Finding the pressure that gives Cu5Br4F (I4/mmm) a chosen volume per atom

Calculations with r2SCAN in VASP determine the pressure that brings the volume per atom of Cu5Br4F (I4/mmm) to 16.68 Å³ within 0.10 Å³. Only the settings 0, 3, 6 and 9 GPa are available for runs.

Run 1 at 0 GPa: 18.88 Å³. The result is too high, and pressure lowers the volume per atom. The search therefore continues with 6 GPa, giving 17.19 Å³. A straight line through the last two runs reaches the target at about 7.8 GPa. The nearest available setting, 9 GPa, gives 16.64 Å³. The search is complete after three runs, as this result lies within tolerance.